**Finding the strain along a shortest lattice vector under uniaxial stress that gives As2Se3 (single layer) a target minimum direct gap**

To find the strain along a shortest lattice vector under uniaxial stress that brings the minimum direct gap of As2Se3 (single layer) to 1.691 eV (within 0.007 eV), I ran a series of PBEsol calculations with the unnamed code. Only the following settings are available for the runs: -1.6, -0.8, 0, +0.8 and +1.6 %.

At +1.6 % the result is 1.728 eV.
Too high on the first try, and that try was already at one end of the range. So the remaining candidates all lie on one side, and the next run uses 0 %, giving 1.658 eV.
The linear estimate through the last two runs is about +0.75 %. Running the nearest setting, +0.8 %, gives 1.694 eV.
The result is within the tolerance around the target, which ends the search after three runs.